Search for a target minimum direct gap in a set of sheets that contain selenium

The aim is to find, among 12 sheets that contain selenium, a crystal whose minimum direct gap is 1.25 eV to within 0.05 eV. Candidates are calculated one after another using r2SCAN+D3(BJ) in the unnamed code.

For each candidate, the mean nearest-neighbour distance has already been calculated. These values are as follows.

\begin{tabular}{lrr}
\hline
candidate & form & mean nearest-neighbour distance (Å) \\
\hline
WMoSe3S & 2 layers & 2.4668 \\
Sn3TeSe8 & single layer & 2.7230 \\
Hg3AsSe3SI & 2 layers & 2.5082 \\
Hf2SeS3 & 2 layers & 2.5597 \\
Sb4Se3S3 & 3 layers & 2.6675 \\
Ga2TeSe & 3 layers & 2.4961 \\
ZrSeS & 2 layers & 2.6050 \\
SiSeS & single layer & 2.3687 \\
Ga2SeS & single layer & 2.3616 \\
PtSn2Se2S4 & 2 layers & 2.4833 \\
HfTiSe4 & single layer & 2.5889 \\
Hf2TiSe4S2 & single layer & 2.5560 \\
\hline
\end{tabular}

In earlier results for sheets that contain selenium, the mean nearest-neighbour distance and the minimum direct gap mostly move in opposite directions, so that a larger mean nearest-neighbour distance tends to accompany a smaller minimum direct gap. This informs the choice of candidate.

The search starts with SiSeS, and the result is 1.81 eV. The last value being too high, WMoSe3S follows, with a larger mean nearest-neighbour distance of 2.4668 Å. It returns 1.32 eV. A linear estimate places the target at a mean nearest-neighbour distance of about 2.4808 Å. The closest remaining choice, PtSn2Se2S4 with 2.4833 Å, returns 1.58 eV. For PtSn2Se2S4, the result departs from the target despite the trend, which indicates that factors other than mean nearest-neighbour distance play a part. The search goes on. Being too high, the last result points to a larger mean nearest-neighbour distance. Hf2SeS3, with 2.5597 Å, is calculated next and gives 1.28 eV. This crystal therefore meets the requirement, and the search concludes after four runs.